For TiAl (P4/mmm), I look for the pressure at which the c-axis Drude plasma energy comes to 4.69 eV, within 0.01 eV, using PBEsol in GPAW. I can run the calculations at 0, 2, 4, 6 and 8 GPa and at no other settings.

Starting at 0 GPa, I get a value of 4.56 eV. A value below the target came from the very first run, which used an extreme setting. Only the settings on the opposite side are left, and 2 GPa is tried next, giving 4.61 eV. Drawing a straight line through the last two results, I expect the target near 5.2 GPa. I run the nearest available setting, 6 GPa, and get 4.75 eV. Going by a straight line through the last two points, the target lies at about 4.3 GPa. So I take 4 GPa, the nearest setting, which gives 4.69 eV. So 4 GPa does it, with 4.69 eV, after four runs.

Here are all of those runs in one table, in the order I made them.

| pressure (GPa) | c-axis Drude plasma energy (eV) |
|---|---|
| 0 | 4.56 |
| 2 | 4.61 |
| 6 | 4.75 |
| 4 | 4.69 |